The task is to find the strain along [100] under uniaxial stress at which the volume per atom of MgZnSi2N4 (P2_1) reaches 10.22 Å³, within 0.01 Å³. PET-OMAD-S+D3(BJ) calculations in UPET provide the answer. The setup permits calculations at -0.8, 0, +0.8 and +1.6 % and at no other settings.

The first run, at 0 %, gives 10.26 Å³.
The current result is too high, and stretching a crystal usually gives it more volume. The search therefore tries −0.8 % next and obtains 10.22 Å³.
This lies within the tolerance around the target of 10.22 Å³, so the search stops after two runs.